### Which pressure gives Si (diamond) the wanted band gap

Which pressure puts the band gap of Si (diamond) at 0.22 eV, allowing 0.03 eV either way? Runs with PBEsol in the unnamed plane-wave code provide the answer. The calculations could be run only at -2, -1, 0, 0.9, 2.1, 4.5, 9, 15, 22.5 and 30 GPa.

The search begins at 2.1 GPa, which gives 0.43 eV.

That is too high. A single run does not show which way to go, so a second run follows at 4.5 GPa. It gives 0.38 eV.

A linear estimate from the last two runs puts the target near 12.18 GPa. We run at 15 GPa, the nearest setting. The result is 0.22 eV.

That is within the tolerance, so the search ends here.